For MgS2 (R-3m), the question is which thickness of a film with (11-20) faces brings the minimum direct gap to 1.56 eV within 0.01 eV. Calculations with r2SCAN in VASP 6.6.1 were used to find out. Because the available runs cover just 4, 10, 15.9 and 21.9 Å, the question can only be answered to the resolution of these settings.

I started at 10 Å, which gives 1.60 eV. This is too high, and one run does not show which way to go, so a second run was made at 15.9 Å. It gives 1.56 eV. This lies close enough to the target of 1.56 eV, and the search was therefore stopped after two runs.